# The mean nearest-neighbour distance of SiO2 (P6_222) as a function of biaxial strain in the (11-20) plane

At which biaxial strain in the (11-20) plane does the mean nearest-neighbour distance of SiO2 (P6_222) come to 1.6200 Å, within 0.0010 Å? We answer this with calculations using PBE+D3(BJ) in SIESTA 5.4.2. Calculations were possible only at -3, -1.5, 0 and +1.5 %.

At 0 %, the first calculation gives 1.6274 Å.

The value so far is too high. Since stretching a crystal usually moves its atoms apart, the next setting should lie on the side that corrects this, so we try -3 %, which gives 1.6168 Å.

The straight line through the last two points meets the target at roughly -2.1 %. At -1.5 %, the closest available setting, the result is 1.6217 Å.

The settings -3 % and -1.5 % are neighbours, and the target of 1.6200 Å lies between their results, yet neither result falls within the tolerance. The closer of the two is -1.5 %, with 1.6217 Å. A straight line between the two results reaches 1.6200 Å at about -2.0 %.